Screening crystals that contain titanium by density of states near the Fermi level

The task is to find, among 13 crystals that contain titanium, one with a density of states near the Fermi level of 0.24 states/eV per atom within 0.03 states/eV per atom. Each candidate is calculated in turn with HSE06 in the unnamed code. The crystal structures were relaxed beforehand with another method, r2SCAN. Each candidate's mean atomic mass is listed here:

```
candidate    structure  mean atomic mass (u)
Ti5Ta            P-62m                 70.05
TiCuMo          P4/nmm                 69.12
ZrTiWSi6            P2                 54.60
ZrTiSi4           Amm2                 41.91
HfTiWSi6            P2                 64.30
Ti2VMoSi4         Pmm2                 44.37
Ti4InSnC2        P-6m2                 56.13
Zr2TiAl         P4/mmm                 64.32
Ti2MoGe2        P4/mbm                 67.39
Ti3Ni2Mo        P4/mmm                 59.49
Zr2TiZn         P4/mmm                 73.92
Zr3Ti3SiGe2      P-62m                 65.62
SrLaTi2O6        I-42m                 41.83
```

To choose the next candidate, use the trend seen earlier for crystals that contain titanium: those with a higher mean atomic mass mostly have a higher density of states near the Fermi level.

First comes Zr2TiAl. Its density of states near the Fermi level is 0.88 states/eV per atom.

Too high. Next is SrLaTi2O6, chosen for its lower mean atomic mass of 41.83 u, and it gives 0.24 states/eV per atom.

That matches the target of 0.24 states/eV per atom, and the search stops after two runs.